**Crystals that contain fluorine screened for a given minimum direct gap**

Among 10 crystals that contain fluorine, one with a minimum direct gap of 1.718 eV, within 0.200 eV, was sought. Each candidate was calculated in turn with vdW-DF-cx in SIESTA. Values of the formation energy from earlier calculations are given below for all candidates.

| candidate | formation energy (eV/atom) |
|---|---|
| NbO2F (Amm2) | -2.88 |
| BaMgAsF (P4/nmm) | -2.25 |
| BaZnAsF (P4/nmm) | -2.05 |
| Ba2CuO2F (R-3m) | -2.54 |
| CaSiF6 (Fm-3m) | -3.48 |
| CsSrF3 (R-3c) | -3.71 |
| BaCdAsF (P4/nmm) | -2.04 |
| LiAlF4 (P-43m) | -3.30 |
| CsPbF3 (Amm2) | -2.69 |
| CsPbF3 (cubic perovskite) | -2.71 |

Earlier results for crystals that contain fluorine showed that those with a higher formation energy mostly had a smaller minimum direct gap. This guided the choice of candidates.

1. CsPbF3 (Amm2) came first and gave a minimum direct gap of 3.099 eV.
2. The result was too high. Next came BaMgAsF, with a higher formation energy of -2.25 eV/atom, which gave 1.728 eV.

This crystal met the target within the tolerance, so the search ended here.